We have 12 crystals that contain tin and want the one whose minimum direct gap is 0.8 eV, give or take 0.1 eV. Using SCAN in VASP 6.6.1, we compute the minimum direct gap candidate by candidate. For the structures, we relied on a prior relaxation with PBEsol. The mean atomic mass is already known for every candidate, as listed below.

| candidate | mean atomic mass (u) |
|---|---|
| SiSnS4 (C2) | 45.8 |
| GeSnO4 (P6_3) | 42.6 |
| ZrSnPb2O6 (I4mm) | 72.0 |
| GeSn2Te2Se (P3m1) | 107.4 |
| MgSnO3 (R-3) | 38.2 |
| Si2Ge3SnN8 (Pm) | 36.1 |
| KScSn2O6 (P4/mmm) | 41.7 |
| Ca2TiSnO6 (P4mm) | 34.3 |
| Si3Sn (R3) | 50.7 |
| BaSnCO (P3m1) | 71.0 |
| BaFe2SnO6 (R3) | 46.4 |
| Si2SnO6 (C2) | 30.1 |

For crystals that contain tin, earlier results suggest a simple rule: a higher mean atomic mass mostly means a smaller minimum direct gap. We follow it here.

The first candidate, GeSn2Te2Se, comes out at 0.2 eV.

That is too low, so next we take a crystal with a lower mean atomic mass: BaSnCO, whose mean atomic mass is 71.0 u. It gives 0.6 eV.

A linear estimate from the last two results points to a mean atomic mass of roughly 52.8 u. The closest remaining candidate is Si3Sn, at 50.7 u, which gives 0.8 eV.

So this is the crystal we wanted, and the search ends here.